Finding a suitable minimum direct gap among crystals that contain niobium

Which of 8 crystals that contain niobium has a minimum direct gap of 1.28 eV, to within 0.09 eV? We calculate the minimum direct gap for one candidate at a time, using HSE06@PBE in GPAW. Note for beginners: the structures were not relaxed with the same method. That step was done beforehand with PBE+D3(BJ). The following table gives the mean atomic mass of each candidate. These values are already known.

| candidate | structure | mean atomic mass (u) |
|---|---|---|
| NbIBrO | C2 | 78.93 |
| NbSbCl8 | Cmmm | 49.83 |
| NaNbSb2O6 | P4mm | 45.54 |
| Nb2O5 | Pbam | 37.97 |
| NbAsO4 | Pmn2_1 | 38.64 |
| NaLiNb2Br12 | Pc | 73.41 |
| NbSeSBr2 | P-1 | 72.75 |
| NbSe2Br2 | C2/m | 82.13 |

We can use earlier results for crystals that contain niobium here: those with a higher mean atomic mass mostly have a smaller minimum direct gap, so this guides the choice.

Our first calculation is for Nb2O5, and it gives 4.48 eV. That is too high, so we pick a crystal with a higher mean atomic mass: NbSe2Br2, whose mean atomic mass is 82.13 u. It gives 1.27 eV. This is within the tolerance, so this crystal is the one we were looking for.